The aim is to identify, among 10 crystals that contain silicon, a crystal with a minimum direct gap within 0.200 eV of 5.874 eV. The minimum direct gap is obtained with PBE0 in VASP for a single candidate at a time. The crystal structures had previously been relaxed with PBE, and these calculations were made on the relaxed structures.

The following table gives the mean atomic mass of every candidate, which is available beforehand:

```
candidate,mean atomic mass (u)
Hf2PdPtSiGe (Pmm2),126.5
TiSiO4 (Pnc2),23.3
ZrSiO4 (P-3m1),30.6
SiO2 (P3_221),20.0
La3Si2N3O4 (Immm),48.2
Si2GeO6 (C2),25.0
HfSi2O6 (C222),36.7
CdSi2PbO7 (C2),44.3
Si6SnPb (R3m),61.8
HfSi3O8 (C2/m),32.6
```

For crystals that contain silicon, previous results indicate that the minimum direct gap is mostly smaller where the mean atomic mass is higher. The choice of the next candidate is based on this trend.

1. The first candidate is ZrSiO4, for which the minimum direct gap comes out as 6.215 eV.
2. The value lies above the target. The search therefore turns to HfSi3O8, whose mean atomic mass of 32.6 u is higher, and obtains 5.991 eV.

Since this result is within the tolerance, the crystal in question is the one looked for.